Problem: which of 11 crystals of space group Pm-3 has a density of states near the Fermi level of 0.828 states/eV per atom, within 0.030 states/eV per atom? I calculate the density of states near the Fermi level with PBEsol in the unnamed code, one candidate at a time. Known in advance is the mean atomic mass of each candidate, as follows.

| candidate | mean atomic mass (u) |
|---|---|
| CuPtMo6 | 104 |
| V6SnPb | 79 |
| PtIrMo6 | 120 |
| Ta6AlNi | 146 |
| Ti7Ir | 66 |
| Ta6RhIr | 173 |
| V6GeSn | 62 |
| V6SnSb | 68 |
| RhIrMo6 | 109 |
| RhIrW6 | 175 |
| V6SiSn | 57 |

Earlier results for crystals of space group Pm-3 show that those with a higher mean atomic mass mostly have a lower density of states near the Fermi level. I use this to choose the next candidate.

For V6SnSb, my first candidate, I obtain 1.135 states/eV per atom.

To bring the value down I need a higher mean atomic mass, so I calculate CuPtMo6 (104 u) and find 0.845 states/eV per atom.

This crystal is the answer, and I need no further candidates.